Goal: a density of 5.730 g/cm³ for Sr3Ru2O7 (I4/mmm), within 0.010 g/cm³, by varying the biaxial strain in the (001) plane. All runs use SevenNet-l3i5 in SevenNet 0.13.0. Each run must use one of the following settings: -2.4, -1.2, 0, +1.2 and +2.4 %.

The first run, at -2.4 %, gives 6.021 g/cm³. With the value too high, the search moves toward 0 % because stretching a crystal usually lowers its density. That run gives 5.878 g/cm³. Drawing a straight line through the last two runs puts the target at about +2.5 %. The run at +2.4 %, nearest to it, gives 5.727 g/cm³. That is close enough to 5.730 g/cm³, and no further runs are made.

The following table gives every run in order of execution.

```
strain (%)  density (g/cm³)
-2.4                  6.021
0                     5.878
2.4                   5.727
```